Adjusting biaxial strain in its plane to reach a set mean nearest-neighbour distance for InSbTeSe2 (single layer)

At which biaxial strain in its plane does the mean nearest-neighbour distance of InSbTeSe2 (single layer) come to 2.838 Å, within 0.001 Å? This is determined by calculations with PET-OMAD-S in UPET. Calculations are restricted to the settings 0, +0.5, +1 and +2 %.

The first run, at +1 %, gives 2.842 Å. Status: the value is too high. It is known that stretching a crystal usually moves its atoms apart. Setting 0 % lies on the side this indicates, and its result is 2.833 Å. A straight line through the two latest points meets the target near +0.56 %, so +0.5 % is chosen. Result: 2.837 Å. This agrees with the target within tolerance, which ends the search.